We seek the pressure for which the calculated lattice parameter a of AlN (wurtzite) equals 3.1137 Å within 0.0020 Å. All runs use MEAM in LAMMPS 22 Jul 2025. Calculations are available only at the following settings: 0, 2.5, 5 and 10 GPa.

A first calculation at 2.5 GPa gives 3.1016 Å.

So far the value is too low. It is known that pressure usually shortens the lattice parameters. The search therefore moves to 0 GPa, with the result 3.1124 Å. This is within the tolerance, so the search ends.